The question for Mg2GeSnO6 (Cm) is which biaxial strain in the (100) plane gives a density of 4.506 g/cm³ within 0.006 g/cm³. Runs with MACE-MPA-0 in MACE settle it. Runs are possible only at -1.6, -0.8, 0, +0.8 and +1.6 %, so the answer is limited to these settings.

The search begins at +0.8 %, which gives 4.541 g/cm³.

Setting +1.6 % is tried next and gives 4.508 g/cm³. The choice follows from the last result being too high, since stretching a crystal usually lowers its density.

The result is close enough to 4.506 g/cm³, and no further runs are needed.